**Selecting from crystals that contain boron by Debye temperature**

The question is which of 12 crystals that contain boron comes within 20 K of a Debye temperature of 675 K. Calculations with PET-OMat-S in UPET 0.3.1 check one candidate at a time. The mean nearest-neighbour distance of each candidate is known from earlier calculations and appears below.

```
candidate   structure  mean nearest-neighbour distance (Å)
MnCo2NiB2          Cm                                2.120
B3BiSbAs         P3m1                                2.195
YAg2B2C        I4/mmm                                1.963
B6AsP2N3         P31m                                1.711
LaGdB12         Fm-3m                                1.846
GaInBN3          Imm2                                1.850
Ta2NbB2        P4/mbm                                2.239
Zr3VB4             Pm                                2.121
Sc3PbB          Pm-3m                                2.536
In2BP3          I-4m2                                2.325
Al3GaB2As6         Cm                                2.259
Na6B2Se5S          P1                                2.362
```

Among crystals that contain boron, earlier results show that a larger mean nearest-neighbour distance mostly goes with a lower Debye temperature. This guides the choice.

The candidate GaInBN3 goes first and gives 517 K. Since the value is too low, we choose B6AsP2N3, whose mean nearest-neighbour distance is smaller at 1.711 Å. Its result is 991 K. A linear estimate points to a mean nearest-neighbour distance of roughly 1.804 Å. The closest remaining candidate is LaGdB12, with 1.846 Å. It yields 662 K. This is the crystal sought. The search takes three runs in all.